### Which of the crystals of space group R3c that contain oxygen has the density we want

Here we have 12 crystals of space group R3c that contain oxygen, and we want the one whose density is 8.32 g/cm³, give or take 0.10 g/cm³. The density of each candidate gets calculated with PET-MAD-S 1.6 in UPET, one after the other. Each candidate comes with a known mean atomic mass:

| candidate | mean atomic mass (u) |
|---|---|
| LaScO3 | 46 |
| LiTaO3 | 47 |
| ScAlO3 | 24 |
| TiZnO3 | 32 |
| ZnSnO3 | 46 |
| YScO3 | 36 |
| ScInO3 | 42 |
| ScGaO3 | 33 |
| LiNbO3 | 30 |
| Ag3SeNO3 | 58 |
| ZnGeO3 | 37 |
| LuAlO3 | 50 |

So for crystals of space group R3c that contain oxygen, earlier results say the mean atomic mass and the density mostly rise together. A higher mean atomic mass tends to mean a higher density, and we pick on that basis.

The first candidate is LiTaO3, and it gives 7.48 g/cm³. Below the target. Next is LuAlO3, whose mean atomic mass is higher at 50 u, giving 8.27 g/cm³. Here we have it: this crystal is the one we wanted.